For AlGa2In2N5 (R3m), the strain along [11-20] under uniaxial stress is to be found at which the volume per atom equals 10.37 Å³ within 0.01 Å³. Runs are made with LDA in VASP. No settings other than 0, +1, +2 and +3 % are available for runs.

The first run, at +2 %, gives 10.31 Å³. So far the value is too low. It is known that stretching a crystal usually gives it more volume, and the search is therefore moved to +3 %, where 10.36 Å³ results. Agreement with the target within the tolerance is reached, and the search is closed, two runs having been made.